## The strain along [0001] under uniaxial stress at which NaAuTe (P6_3/mmc) reaches a target uniaxial stress

Which strain along [0001] under uniaxial stress gives NaAuTe (P6_3/mmc) a uniaxial stress of -0.242 GPa, within 0.030 GPa? We address this with vdW-DF calculations in SIESTA. Calculations are available only at -1, -0.5, +0.5 and +1 %.

Our first run uses +1 % and returns 0.317 GPa.

The current result is too high. It is known that more stretching needs more tensile stress. This points to +0.5 %, which yields 0.186 GPa.

A linear estimate from the last two runs points to about -1.13 %. We run the closest available setting, -1 %. This yields -0.227 GPa.

The search is complete after three runs, as this result lies within the tolerance.